Target density of states near the Fermi level: a search over crystals that contain cobalt

Target: a density of states near the Fermi level of 0.80 states/eV per atom, within 0.04 states/eV per atom, among 11 crystals that contain cobalt. Candidates are computed one by one using PBEsol in CP2K.

Below are the mean nearest-neighbour distances of the candidates, as found in earlier calculations.

| candidate | structure | mean nearest-neighbour distance (Å) |
|---|---|---|
| CoNi2Ge6 | I4/mmm | 2.46 |
| NbCo2Ni | P4/mmm | 2.53 |
| CoNi2PtSi4 | Pm | 2.30 |
| CrCo2NiB4 | Pm | 1.96 |
| CoMo2 | fluorite | 2.46 |
| NbAl2Co | I-4m2 | 2.70 |
| Co2RuSi6 | P-3m1 | 2.30 |
| CoPdBiAs | Pmm2 | 2.52 |
| Co5Si3Ge2 | P2/m | 2.39 |
| CoWSi | half-Heusler | 2.39 |
| Co2NiPtB4 | Pm | 1.97 |

Among crystals that contain cobalt, a larger mean nearest-neighbour distance has mostly gone with a higher density of states near the Fermi level in earlier results. The choice follows this.

We start with CrCo2NiB4, which gives 0.55 states/eV per atom.

Since the value is too low, we pick Co2NiPtB4 with its larger mean nearest-neighbour distance (1.97 Å) and obtain 0.52 states/eV per atom.

Contrary to the rule of thumb, Co2NiPtB4 moved the result away from the target. The mean nearest-neighbour distance alone does not decide, and the search continues. Since the value is too low, we pick CoNi2PtSi4 with its larger mean nearest-neighbour distance (2.30 Å) and obtain 0.28 states/eV per atom.

The result for CoNi2PtSi4 went against the expected trend, so factors besides the mean nearest-neighbour distance matter. The search goes on. Since the value is too low, we pick NbAl2Co with its larger mean nearest-neighbour distance (2.70 Å) and obtain 0.77 states/eV per atom.

That is within tolerance. This crystal is the one looked for, and the search ends.